Sought here is a crystal among 13 crystals of three elements with an effective electron mass of 0.21 mₑ, within 0.02 mₑ. Values come from optB88-vdW in VASP 6.6.1, one candidate at a time. Structures used here were relaxed beforehand with r2SCAN.

From earlier calculations, each candidate has a known minimum direct gap:

```json
[
  {"candidate": "ZrHfSe4 (P2_1/m)", "minimum direct gap (eV)": 0.75},
  {"candidate": "Al2PN (Cm)", "minimum direct gap (eV)": 0.80},
  {"candidate": "LiH2N (I-4)", "minimum direct gap (eV)": 3.61},
  {"candidate": "AlIn2N3 (Immm)", "minimum direct gap (eV)": 1.11},
  {"candidate": "AlPO4 (I-4)", "minimum direct gap (eV)": 5.73},
  {"candidate": "Ga3In2N5 (I-4m2)", "minimum direct gap (eV)": 0.54},
  {"candidate": "Sc2AlN3 (Immm)", "minimum direct gap (eV)": 1.64},
  {"candidate": "K2SnCl6 (Fm-3m)", "minimum direct gap (eV)": 2.39},
  {"candidate": "ScInO3 (Cm)", "minimum direct gap (eV)": 2.58},
  {"candidate": "Al3B5N8 (Cm)", "minimum direct gap (eV)": 3.48},
  {"candidate": "Cs2SnCl6 (Fm-3m)", "minimum direct gap (eV)": 2.59},
  {"candidate": "K4CdAs2 (R-3m)", "minimum direct gap (eV)": 0.67},
  {"candidate": "TiSiO4 (C2)", "minimum direct gap (eV)": 3.65}
]
```

Guiding the choice is a trend from earlier results for crystals of three elements: those with a larger minimum direct gap mostly have a larger effective electron mass.

A first calculation, for Ga3In2N5, returns 0.07 mₑ. Below target, so the search moves to a larger minimum direct gap: Al2PN at 0.80 eV gives 0.29 mₑ. That is too high, so a crystal with a smaller minimum direct gap is next: K4CdAs2, whose minimum direct gap is 0.67 eV. It gives 0.22 mₑ. This is the crystal that was looked for. It meets 0.21 mₑ, and the search needed three runs.